# Finding the biaxial strain in the (0001) plane at which Ru4Ge3Sn (R3) attains a chosen volume per atom

This section concerns the biaxial strain in the (0001) plane needed for the volume per atom of Ru4Ge3Sn (R3) to reach 14.955 Å³, within a tolerance of 0.020 Å³. I ran PBEsol calculations in GPAW at successive settings. Calculations can be carried out only at the following settings: 0, +0.8, +1.6 and +2.4 %.

I began at 0 % and obtained 14.812 Å³. The value obtained so far was too low. Since stretching a crystal usually gives it more volume, I chose +1.6 % as the next setting, which gave 15.110 Å³. A linear estimate from the last two runs places the target near +0.77 %. I therefore ran at +0.8 %, the closest setting available, and obtained 14.960 Å³. With this value inside the tolerance, I stopped the search after three runs in total.